Here it is shown how the biaxial strain in the (001) plane can be found at which the strain normal to the plane of Si3GeC4 (Cm) equals 0.44 % to within 0.09 %. Each run is a calculation with PET-MAD-S 1.6 in UPET 0.3.1. The choice of settings is limited, since a run can be set up only at -2, -1, +1 and +2 %.

First, the calculation is run at +1 %, giving -0.42 %.

So far the result is too low. It is known that a crystal that is stretched in a plane usually gets thinner across it. Accordingly, -1 % is tried next, and 0.49 % is obtained.

The target is therefore met within the tolerance, and the search ends here after two runs.

By interpolation between the runs, a value of exactly 0.44 % is expected at about -0.89 %.